Using PET-OMAD-S+D3(BJ) in UPET, we seek the pressure for which the lattice parameter a of H5C9SClO (P-1) comes to 3.7595 Å, allowing a tolerance of 0.0200 Å. Because the runs could be performed only at 0, 1.5, 3 and 4.5 GPa, the search for the wanted value is restricted to these settings.

We begin at 1.5 GPa, which yields 3.5699 Å.

The value so far was too low. Because pressure usually shortens the lattice parameters, the next run used 0 GPa, which gave 3.7492 Å.

This lies within the tolerance, so the search ends here.